Finding the pressure that gives Na2O (antifluorite) a chosen isotopically pure lattice thermal conductivity at 300 K

Which pressure gives Na2O (antifluorite) an isotopically pure lattice thermal conductivity at 300 K of 21.16 W/(m K)? A result within 1.00 W/(m K) counts as a hit. Runs are made with PBEsol in VASP. Settings in between cannot be run. The allowed settings are 0, 5, 10 and 15 GPa.

A first run at 0 GPa gives 8.14 W/(m K). The first run used the setting at one end of the range, and its result was too low. Only settings on one side of it are left. The next run uses 10 GPa. It gives 20.92 W/(m K). This result matches 21.16 W/(m K) within the tolerance. So the search is complete.